### Band gap of crystals that contain selenium: search for a target value

The aim was to find which of 11 crystals that contain selenium had a band gap of 1.105 eV, within 0.100 eV. The band gap was calculated for one candidate at a time with r2SCAN in GPAW 26.7.0.

Values of the formation energy from earlier calculations are given below for all candidates.

| candidate | structure | formation energy (eV/atom) |
|---|---|---|
| SrLi4Se2Br2 | P4/mmm | −1.6856 |
| Mg4TeSe3 | P-43m | −1.3495 |
| Ge6Te3Se2S | C2/m | −0.0578 |
| La2TiAlSe6 | Fm-3m | −1.4142 |
| Ag2GePbSe4 | Ama2 | −0.3474 |
| SnBi2Se4 | I-4m2 | −0.3250 |
| Ca3SeO2 | P-3m1 | −2.7076 |
| CuSe | rock salt | −0.1175 |
| Pb4TeSeS2 | C2/m | −0.6168 |
| Zn2CdSe2S | P1 | −0.8439 |
| HgPb2TeSe2 | Immm | −0.4162 |

For crystals that contain selenium, a higher formation energy had mostly gone with a smaller band gap in earlier results, and this was used to decide which candidate to try.

The search began with SrLi4Se2Br2, which gave 3.132 eV. Too high, so the search moved to a higher formation energy, choosing Ag2GePbSe4 at −0.3474 eV/atom. It gave 1.160 eV. The crystal sought had been found, after two runs.